## The elastic constant C44 of crystals that contain phosphorus and the selection of a candidate

Calculations with PET-OMAD-S in UPET 0.3.1 are used, one candidate at a time, to find which of 9 crystals that contain phosphorus has an elastic constant C44 of 47.45 GPa to within 1.00 GPa. Listed in the following table is the mean nearest-neighbour distance of each candidate, as obtained in earlier calculations.

```
candidate	mean nearest-neighbour distance (Å)
Ga3InTl2P6 (P-4m2)	2.43
In8SbAs4P3 (R3m)	2.60
Na3PSe4 (P-42_1c)	2.50
AlGaIn4P6 (P3m1)	2.46
Cd6As3P (R-3m)	2.68
Ga5AsP2N2 (R3m)	2.13
Ir2P (antifluorite)	2.40
AlIn3As2P2 (R3m)	2.50
MgGeAsP (R3m)	2.42
```

The choice of the next candidate draws on earlier results for crystals that contain phosphorus: there, a larger mean nearest-neighbour distance mostly accompanies a lower elastic constant C44. First, In8SbAs4P3 is calculated, giving an elastic constant C44 of 22.79 GPa. The result is too low, so the next candidate should have a smaller mean nearest-neighbour distance: Ir2P, at 2.40 Å, which gives 46.85 GPa. The tolerance is satisfied, which identifies this crystal as the one the search was looking for.